### Determination of the share of Zn replaced by Ni that yields a target lattice parameter b in ZnPt (P4/mmm)

The aim is to identify the share of Zn replaced by Ni for which ZnPt (P4/mmm) exhibits a lattice parameter b of 4.0181 Å within 0.0200 Å. The calculations employ PBE as implemented in VASP. The available runs are restricted to settings of 0, 33.3, 66.7 and 100 %.

We begin at 66.7 %, which gives 3.8954 Å. The result falls short of the target. As the direction of the dependence is not yet known, a further run at 100 % is performed, yielding 3.8452 Å. Since the previous step led away from the target, the next calculation is placed on the other side, at 33.3 %, yielding 3.9720 Å. A linear estimate based on the last two runs places the target near 9 %. The closest available setting is 0 %, which yields 4.0614 Å. The target of 4.0181 Å lies between the results for 0 % and 33.3 %, which are neighbouring settings, but neither result falls within the tolerance. The closer of the two is 0 %, at 4.0614 Å. Linear interpolation between them reaches the target at approximately 16 %.